This entry records the search for the pressure at which the band gap of Al2GaInO6 (R3) reaches 3.341 eV, within 0.010 eV. Each run is a PBEsol calculation performed in Quantum ESPRESSO. Calculations are available only at the following settings: 0, 2, 4 and 6 GPa.

The first run, at 0 GPa, gives 3.201 eV. At the extreme setting used first, the value was too low. This leaves only the settings on one side to be tried. The run at 4 GPa gives 3.348 eV. This is close enough to the target of 3.341 eV to satisfy the tolerance. The search therefore ends, having required two runs. An interpolation between the calculated points places the exact value of 3.341 eV at roughly 3.81 GPa.